Which of 12 films with (010) faces that contain sulfur has an electron affinity of 2.29 eV, within 0.08 eV? The electron affinity is calculated with PBE in GPAW 26.7.0, one candidate at a time.

The following table shows the mean nearest-neighbour distance of each candidate. These values come from earlier calculations.

| candidate | crystal structure | film | mean nearest-neighbour distance (Å) |
|---|---|---|---|
| Na2Bi2TeS3(010) | Cm | 4.2 Å | 2.6340 |
| Zn2BeTeS2(010) | Imm2 | 5.9 Å | 2.2904 |
| BeCd2Se2S(010) | Imm2 | 18.4 Å | 2.3502 |
| BaS2(010) | C2/c | 9.6 Å | 2.4465 |
| Ge2TeS(010) | Cm | 4.0 Å | 2.5302 |
| AlGa3S6(010) | Cm | 3.7 Å | 2.2552 |
| Au2S3(010) | Fdd2 | 7.2 Å | 2.3240 |
| Pb5TeS4(010) | C2/m | 4.3 Å | 2.7559 |
| GaInS3(010) | Cm | 5.8 Å | 2.2949 |
| Zn2CdSe2S(010) | Cm | 4.1 Å | 2.3601 |
| Na2S(010) | Pnma | 6.5 Å | 2.6693 |
| Ag2GeS3(010) | Cmc2_1 | 10.6 Å | 2.3139 |

The choice of candidates draws on a trend seen in films with (010) faces that contain sulfur. There, a larger mean nearest-neighbour distance mostly goes with a smaller electron affinity.

First up is AlGa3S6(010), with a result of 4.30 eV. This is above the target. A candidate with a larger mean nearest-neighbour distance should help, and Na2S(010) has one, at 2.6693 Å. Its result is 2.32 eV. It lies within the tolerance, so this is the crystal that was sought. The search took two runs.